### Selecting a crystal from films that contain strontium by its ionisation energy

This search looks among 11 films that contain strontium for one whose ionisation energy is 1.56 eV within 0.10 eV, calculating candidates one by one with PBE in SIESTA. Before these calculations, the structures had been relaxed with PBEsol. The table below gives the band gap of each candidate, taken from earlier calculations.

```
candidate         crystal structure    film  band gap (eV)
Sr2HfTiO6(100)                 I4/m   8.4 Å          3.003
SrTe(110)                 rock salt  14.0 Å          1.818
SrCaTi2O6(100)                I-42m  10.8 Å          2.624
BaSrHf2O6(100)                I-42m   8.7 Å          3.668
SrAl2Si2(11-20)               P-3m1   4.2 Å          0.692
SrHfO3(100)                  I4/mcm  11.4 Å          4.104
SrLaGaO4(100)                  I4mm   5.8 Å          2.260
BaSrZn2S2O2(010)               Amm2   7.7 Å          2.355
SrCaSi(001)                    Pnma  18.0 Å          0.557
SrIn2P2(11-20)             P6_3/mmc   4.1 Å          0.632
Sr2MgB2S6(100)                 C2/m   4.8 Å          1.989
```

Since earlier results for films that contain strontium show a larger band gap mostly accompanying a higher ionisation energy, the search among them relied on this tendency.

We begin with SrTe(110), which gives 3.81 eV.

The value exceeds the target, so the next candidate has a smaller band gap. This is SrCaSi(001), with 0.557 eV, and it gives 1.57 eV.

Its value matches the target of 1.56 eV within the tolerance, so this crystal is the one the search was looking for.